This search varies the biaxial strain in the (001) plane for Sn3SeO6 (P-1). The target band gap is 1.459 eV, within 0.008 eV. Each run is a calculation with rev-vdW-DF2 in VASP. The choice of setting is limited to -1.6, -0.8, 0, +0.8 and +1.6 %.

The first run, at 0 %, gives 1.543 eV. This is too high. The direction is not yet known, so a second run is made at -0.8 %. It gives 1.501 eV. Drawing a straight line through the last two results points to about -1.60 %. The next run is at -1.6 %, the nearest possible. It gives 1.462 eV. The result is close enough to the target. No further run is needed.